Goal: a volume per atom of 19.580 Å³ for VSnS4 (C2/m), within 0.006 Å³, by adjusting the strain along [001] under uniaxial stress. All runs use PBE+D3(BJ) in VASP 6.6.1. In this workflow I am limited to the settings 0, +0.8, +1.6 and +2.4 %.

The run at 0 % comes first and gives 19.509 Å³. So far the result has been too low. Stretching a crystal usually gives it more volume, which is why I chose +0.8 % for the next run. The result was 19.543 Å³. A linear estimate from the last two runs puts the target near +1.67 %, so I run at +1.6 %, the closest setting available. It gives 19.583 Å³. This result is close enough to the target of 19.580 Å³, and I end the search after three runs.

The table below lists every run described above, in the order I made them.

```
strain (%)	volume per atom (Å³)
0	19.509
0.8	19.543
1.6	19.583
```